## Results of the mean nearest-neighbour distance search over crystals that contain zirconium

The question was which of 10 crystals that contain zirconium has a mean nearest-neighbour distance of 2.5016 Å, within 0.0300 Å. I calculated the mean nearest-neighbour distance one candidate at a time with GFN1-xTB in tblite 0.8.0. For guidance I had the mean atomic mass of all candidates already, as in this table.

| candidate | structure | mean atomic mass (u) |
|---|---|---|
| ZrSi8SnC10 | R3m | 27.74 |
| Zr3HfS8 | C222 | 59.05 |
| ZrSi4C5 | Imm2 | 26.36 |
| ZrSi4GeN8 | C2/m | 27.73 |
| ZrMo2S6 | Cm | 52.83 |
| ZrHfTi2Se8 | C222 | 83.10 |
| ZrSe2 | Pca2_1 | 83.06 |
| Zr2AuSe4 | spinel | 99.33 |
| ZrW3Se2S6 | Imm2 | 82.75 |
| Zr4CuAuSe8 | F-43m | 89.80 |

To choose, I relied on what earlier results show for crystals that contain zirconium: where the mean atomic mass is higher, the mean nearest-neighbour distance is mostly larger too.

1. Starting with ZrSe2, I got a mean nearest-neighbour distance of 2.6598 Å.
2. To bring the value down, I chose Zr3HfS8, with a lower mean atomic mass of 59.05 u, and it gave 2.5071 Å.

Since this is within the tolerance, this crystal is the answer, found after two runs.